For CdTe (wurtzite), we look for the pressure at which the lattice parameter a comes to 4.4682 Å, within 0.0100 Å. Each run is a calculation with rev-vdW-DF2 in CP2K. Calculations are available only at the following settings: 0, 1.5, 3, 4.5 and 6 GPa.

A first run at 0 GPa yields 4.6706 Å.

The value so far is too high. Since pressure usually shortens the lattice parameters, the next setting should lie on the side this indicates, so we try 3 GPa. It gives 4.5597 Å.

A straight line through the last two runs reaches the target at about 5.5 GPa. The nearest available setting is 6 GPa, which gives 4.4745 Å.

The result lies within the tolerance, so no further runs are needed.